Finding the biaxial strain in the (001) plane that gives CdF2 (fluorite) a wanted mean nearest-neighbour distance

At which biaxial strain in the (001) plane does CdF2 (fluorite) have a mean nearest-neighbour distance of 2.342 Å, within 0.001 Å? To find out, we run PET-OMAD-S calculations in UPET at several settings. Calculations are available only at 0, +0.8, +1.6 and +2.4 %, so the answer has to be chosen from among these settings.

The first run, at 0 %, gives 2.334 Å. We know that stretching a crystal usually moves its atoms apart. With the value so far too low, this tells us to continue with +0.8 %, and that run yields 2.342 Å. The result agrees with 2.342 Å to within the tolerance, and no further runs are needed.